# Which of the arsenic-doped crystals has the wanted change in volume per atom

We look among 9 arsenic-doped crystals for one whose change in volume per atom is 1.704 %, to within 0.200 %. Each candidate is calculated separately with PBEsol in Quantum ESPRESSO 7.5. For every candidate, the distance to the site's neighbours is available from earlier calculations. They are listed below.

| candidate | crystal structure | defect | mean distance to neighbours (Å) |
|---|---|---|---|
| Pd6SiGe2 | P-6 | As-doped, cell of 27 atoms | 2.537 |
| ZnCd3Se4 | P-43m | As-doped, cell of 32 atoms | 2.526 |
| HfTi3N2 | Amm2 | As-doped, cell of 24 atoms | 2.377 |
| Cd6SeS5 | P-3m1 | As-doped, cell of 36 atoms | 2.747 |
| Hg3Te2Se | I-4m2 | As-doped, cell of 30 atoms | 2.579 |
| AlN | wurtzite | As-doped, cell of 36 atoms | 2.259 |
| Sr3Sc2Cu2S2O5 | I4/mmm | As-doped, cell of 28 atoms | 2.426 |
| BeCo | CsCl type | As-doped, cell of 32 atoms | 2.283 |
| YGa4InN6 | P3m1 | As-doped, cell of 36 atoms | 2.417 |

For arsenic-doped crystals, earlier results point one way: a larger distance to the site's neighbours mostly comes with a smaller change in volume per atom. The choice of candidate follows this.

First candidate: As-doped Hg3Te2Se. Its change in volume per atom comes out at -0.591 %.

The result is below the target, so we move to a smaller distance to the site's neighbours. As-doped Sr3Sc2Cu2S2O5 has 2.426 Å and gives 1.663 %.

So this is the crystal we were looking for.